We looked for a crystal among 13 crystals that contain arsenic whose band gap is 0.77 eV, with a tolerance of 0.05 eV. Each candidate was calculated in turn with G0W0@r2SCAN in VASP. The structures we used were relaxed beforehand with a different method, HSE06.

The known mean atomic mass values of the candidates are these:

| candidate | structure | mean atomic mass (u) |
|---|---|---|
| MgBe2As2 | P-3m1 | 38 |
| Al4Sb2AsP | Cm | 57 |
| Ga2CdSiAs4 | I-42m | 72 |
| GaInAsP | I-4m2 | 73 |
| Al2AsP | P-4m2 | 40 |
| MgAs3P | Pc | 56 |
| Ga4SbAs3 | Pm | 78 |
| Ga4SbAs3 | P6_3mc | 78 |
| GaInAsP | P222_1 | 73 |
| Ga4SbAs3 | Cmc2_1 | 78 |
| Ga3In2As5 | Imm2 | 81 |
| Al4HgAs4Se | R3m | 69 |
| GaInAsP | Ima2 | 73 |

For crystals that contain arsenic, a higher mean atomic mass usually goes along with a smaller band gap, based on earlier results. This helped us choose the next candidate. For MgBe2As2, our first candidate, we get a band gap of 1.17 eV. This is too high, so next we tried a crystal with a higher mean atomic mass: MgAs3P, whose mean atomic mass is 56 u. It gives 0.78 eV. So this is the crystal we were looking for.